This page tracks a search for the biaxial strain in the (0001) plane that brings the volume per atom of WMoS4 (P-6m2) to 17.52 Å³ within 0.02 Å³, with each run done in the unnamed code at the PBE+D3(BJ) level. The settings open to us are 0, +0.5, +1 and +1.5 %, and no runs are possible in between.

A first run at 0 % comes out at 17.37 Å³. Our current value is too low. Physics points the way here: stretching a crystal usually gives it more volume. Following that, we moved to +1 % and obtained 17.66 Å³. A straight line through the last two runs reaches the target at about +0.52 %. The nearest available setting is +0.5 %, and it gives 17.52 Å³. This meets the tolerance, and the search is finished.